The question is which share of Rb replaced by W brings the lattice parameter a of Rb (bcc) to 3.3016 Å, within 0.0500 Å. Runs with PBEsol in Quantum ESPRESSO 7.5 are used to find it. Runs could be carried out at 0, 25, 50, 75 and 100 % and at no other setting.

The search begins at 0 %, which gives 5.5653 Å.

The first run was made at an extreme setting. Its result was too high. This left only the settings on one side as candidates. The next choice was 50 %, which gave 3.6110 Å.

The direction was correct, but the step was too short. At 75 %, the result is 3.2880 Å.

This value is within the tolerance. The search ends after three runs.

The setting for exactly 3.3016 Å, interpolated between the runs, is about 73.9 %.